We look among 11 crystals that contain nickel for a longitudinal speed of sound of 7.22 km/s within 0.06 km/s, calculating one candidate after another with PBEsol in the unnamed code.

Each candidate's mean atomic mass is known beforehand and given below.

| candidate | mean atomic mass (u) |
|---|---|
| Ti2CoNi2Si4 (P3m1) | 42.71 |
| Ni3PtW (Cm) | 111.00 |
| LiNi8 (I4/mmm) | 52.94 |
| ZrNiGe (P6_3mc) | 74.18 |
| Ni6Cu2C (Fm-3m) | 54.58 |
| Y2Ni3S2 (R-3m) | 59.72 |
| NiGe2 (fluorite) | 67.98 |
| In2Ni3Ag (P-6m2) | 85.60 |
| NiPdSn4 (P4/mmm) | 106.66 |
| In2Ni3Cu (P-6m2) | 78.21 |
| Ni8W (I4/mmm) | 72.60 |

Guide: for crystals that contain nickel, earlier results show a lower longitudinal speed of sound mostly where the mean atomic mass is higher.

The first run, for NiPdSn4, gives 3.90 km/s. Too low. Next is Ti2CoNi2Si4, whose mean atomic mass is lower (42.71 u). Result: 7.21 km/s. This crystal is therefore the answer, found after two runs.